### Finding the pressure at which CrAgTeSe (R3m) reaches a target maximum atomic spin moment

At what pressure is the maximum atomic spin moment of CrAgTeSe (R3m) 2.54 μB, to within 0.01 μB? We find out with LDA calculations in GPAW 26.7.0. The geometries are those relaxed beforehand with PBEsol. Runs are possible only at 0, 2, 4 and 8 GPa.

Starting at 0 GPa, the calculation returns 2.83 μB. The opening run takes an extreme setting. Its value comes out too high, so only the settings on one side stay in play. Next is 4 GPa, which gives 2.64 μB. The linear estimate from the last two runs is about 6.1 GPa. We run at 8 GPa, the closest available setting, and get 2.54 μB. That is within the tolerance. The search ends after three runs.